**Looking for the right ionisation energy among films with (010) faces**

The search is for one of 12 films with (010) faces with an ionisation energy of 5.349 eV, give or take 0.100 eV. Each candidate is calculated in turn with PBEsol in GPAW. The crystal structures were relaxed beforehand with r2SCAN, a different method from the one used for these values. The table below collects the band gap of each candidate, taken from earlier calculations.

```json
[
  {"candidate": "SiGeO4(010)", "crystal structure": "Pc", "film": "14.2 Å", "band gap (eV)": 3.224},
  {"candidate": "HfTiO4(010)", "crystal structure": "P2_12_12", "film": "7.6 Å", "band gap (eV)": 2.500},
  {"candidate": "AlIn2Sb3(010)", "crystal structure": "Imm2", "film": "20.3 Å", "band gap (eV)": 0.601},
  {"candidate": "Si2N2O(010)", "crystal structure": "Cmc2_1", "film": "5.5 Å", "band gap (eV)": 2.915},
  {"candidate": "Al3Ga2P5(010)", "crystal structure": "Cm", "film": "5.8 Å", "band gap (eV)": 0.418},
  {"candidate": "MgCdHgTe3(010)", "crystal structure": "Imm2", "film": "4.6 Å", "band gap (eV)": 1.790},
  {"candidate": "TiO2(010)", "crystal structure": "Pbca", "film": "13.8 Å", "band gap (eV)": 2.161},
  {"candidate": "Al2Ga2AsP3(010)", "crystal structure": "Cm", "film": "7.9 Å", "band gap (eV)": 1.256},
  {"candidate": "Al2InBi2As(010)", "crystal structure": "Cm", "film": "4.5 Å", "band gap (eV)": 1.297},
  {"candidate": "Ga3In2As5(010)", "crystal structure": "Cm", "film": "6.2 Å", "band gap (eV)": 0.359},
  {"candidate": "AlIn2As3(010)", "crystal structure": "Imm2", "film": "18.9 Å", "band gap (eV)": 0.711},
  {"candidate": "GaIn2SbAs2(010)", "crystal structure": "Imm2", "film": "12.9 Å", "band gap (eV)": 0.563}
]
```

For films with (010) faces, earlier results show that band gap and ionisation energy tend to rise together: a larger band gap mostly means a higher ionisation energy. We use this to pick the next candidate.

SiGeO4(010) goes first, and its ionisation energy comes out at 7.668 eV.

That is too high, so the next pick has a smaller band gap: Al2InBi2As(010), at 1.297 eV. It gives 4.694 eV.

The linear estimate from the last two results is a band gap of about 1.721 eV. That makes MgCdHgTe3(010), with 1.790 eV, the nearest remaining match, and it gives 5.388 eV.

With this result, the search is over: this is the crystal we wanted, found after three runs.